Picking one of the crystals of space group R3c by its longitudinal speed of sound

The question here is which of 9 crystals of space group R3c has a longitudinal speed of sound of 3.7 km/s, within 0.2 km/s. The longitudinal speed of sound is calculated with PET-OMAD-S in UPET 0.3.1, one candidate at a time.

The table below lists the mean nearest-neighbour distance for each candidate, taken from earlier calculations.

\begin{tabular}{lr}
\hline
candidate & mean nearest-neighbour distance (Å) \\
\hline
LiOsO3 & 1.93 \\
LiTaO3 & 1.94 \\
ScAlO3 & 1.91 \\
GaInS3 & 2.41 \\
LiNbO3 & 1.92 \\
AlGaO3 & 1.89 \\
In3SbS3 & 2.63 \\
Na3SbS3 & 2.62 \\
K3SbS3 & 2.73 \\
\hline
\end{tabular}

For crystals of space group R3c, earlier results suggest that the mean nearest-neighbour distance and the longitudinal speed of sound mostly move in opposite directions: a larger mean nearest-neighbour distance tends to mean a lower longitudinal speed of sound. I chose the candidates with this in mind.

Starting with Na3SbS3, the result was 4.0 km/s.

Since the result is above the target, I moved to a larger mean nearest-neighbour distance and took In3SbS3 (2.63 Å), which gave 3.6 km/s.

That matches the target of 3.7 km/s within the tolerance, so this is the crystal I was looking for. It took two runs to find it.